A target Young's modulus among crystals that contain copper

Here's a search through 10 crystals that contain copper for a Young's modulus of 106.8 GPa (tolerance 3.0 GPa). Each Young's modulus is an r2SCAN calculation in the unnamed code, done one candidate at a time. The table below lists the volume per atom of each candidate, as known from earlier calculations.

```json
[
  {"candidate": "Nb2CuRu", "structure": "P4/mmm", "volume per atom (Å³)": 15.45},
  {"candidate": "Cu4GeTe5", "structure": "R-3m", "volume per atom (Å³)": 21.41},
  {"candidate": "TiAlCu2", "structure": "P4mm", "volume per atom (Å³)": 13.57},
  {"candidate": "YSc3Cu4", "structure": "Im-3m", "volume per atom (Å³)": 17.90},
  {"candidate": "AlCuAu2", "structure": "I-4m2", "volume per atom (Å³)": 15.15},
  {"candidate": "Cu3Au", "structure": "Cu3Au type", "volume per atom (Å³)": 13.01},
  {"candidate": "Cu6PtAs", "structure": "Fm-3m", "volume per atom (Å³)": 12.65},
  {"candidate": "BaCuGe3", "structure": "Fmm2", "volume per atom (Å³)": 21.19},
  {"candidate": "CuAgRhIr", "structure": "P3m1", "volume per atom (Å³)": 14.26},
  {"candidate": "Ga2CuAgSe4", "structure": "I-4", "volume per atom (Å³)": 23.32}
]
```

For crystals that contain copper, earlier results suggest that those with a larger volume per atom mostly have a lower Young's modulus. That helps narrow down which candidate to try. The first calculation is for Cu3Au. It gives 141.1 GPa. That's too high, so next is a crystal with a larger volume per atom: Nb2CuRu, at 15.45 Å³. It gives 134.3 GPa. That's above the target. Next is YSc3Cu4, whose volume per atom is larger at 17.90 Å³, and it gives 113.3 GPa. Too high. Moving to a larger volume per atom, the next candidate is BaCuGe3 (21.19 Å³), which gives 101.8 GPa. After four runs, I have to report that the search came up empty. The results and the search rule both point to a volume per atom somewhere between 17.90 Å³ and 21.19 Å³, and there's no untried candidate in that interval. BaCuGe3's value of 101.8 GPa was the nearest we got.